The question is which of 13 crystals that contain barium has a mean nearest-neighbour distance of 1.7550 Å within 0.0600 Å. To answer it, we calculate the mean nearest-neighbour distance with PBE in VASP, taking the candidates one by one.

To steer the search we use the mean atomic mass, which is already known for every candidate, as shown in the table below.

```
candidate,structure,mean atomic mass (u)
Ba3Ta2CdO9,P-3m1,68.69
BaSrZrRuO6,Pmmm,51.32
BaZnSeO,Pm,74.42
CsBaSb4,Pm,126.21
BaSrBi4O12,P2/m,69.60
BaTiSnPbO6,Ama2,60.71
Ba4BiSb,Cmcm,146.68
BaSi3GeO9,P-6c2,31.30
BaNaIn3P4,P-43m,69.85
Ba4BiSb,I4mm,146.68
BaLiLuTeO6,F-43m,54.28
BaCu2As2,C2/m,82.85
BaMn2O3,Cmmm,49.20
```

Within crystals that contain barium, earlier results show that a larger mean nearest-neighbour distance is mostly found together with a higher mean atomic mass, and we let this guide the choice. For the first candidate, BaTiSnPbO6, the mean nearest-neighbour distance comes to 2.0619 Å. This is too high, so a crystal with a lower mean atomic mass is chosen next: BaMn2O3, with a mean atomic mass of 49.20 u. It gives 2.0917 Å. Contrary to the rule of thumb, BaMn2O3 took us further from the target, which shows that the mean atomic mass does not decide everything. The search goes on. Since the result is too high, BaSi3GeO9 comes next. Its mean atomic mass of 31.30 u is lower. The calculation gives 1.7343 Å. This crystal thus meets the target of 1.7550 Å within the tolerance, and the search is complete after three runs.